Finding the strain along [110] under uniaxial stress that gives LaCuSO (P4/nmm) a target static permittivity

The goal is a static permittivity of 22.3, within 0.1, for LaCuSO (P4/nmm), and the setting we vary is the strain along [110] under uniaxial stress. All runs use PBEsol in VASP. The settings open to us are -3, -1.5, 0, +1.5 and +3 %, and no runs are possible in between.

A first run at 0 % comes out at 21.1. That is below the target. To see which way the value moves, we also ran at +1.5 % and obtained 21.5.

The linear estimate from the last two runs is about +4.5 %. The closest setting we can use is +3 %, which yields 22.3. This lies within the tolerance of the target, so the search ends here, after three runs.